We searched for the biaxial strain in the (10-10) plane that brought the strain normal to the plane of KLuS2 (R-3m) to -0.703 %, within 0.200 %, using r2SCAN calculations performed with the unnamed plane-wave code. The grid of settings comprised -3, -1.5, +1.5 and +3 % only.

The search began at +3 %, where the value was -1.550 %. Because a crystal that is stretched in a plane usually gets thinner across it, and the result up to that point was too low, -1.5 % was chosen next. It gave 0.849 %.

A straight line through the last two runs reached the target at about +1.4 %. The nearest available setting was +1.5 %, which gave -0.797 %. With this result inside the tolerance, the search ended.

All runs described above are listed in the table below in the order in which they were performed.

| strain (%) | normal strain (%) |
|---|---|
| 3 | -1.550 |
| -1.5 | 0.849 |
| 1.5 | -0.797 |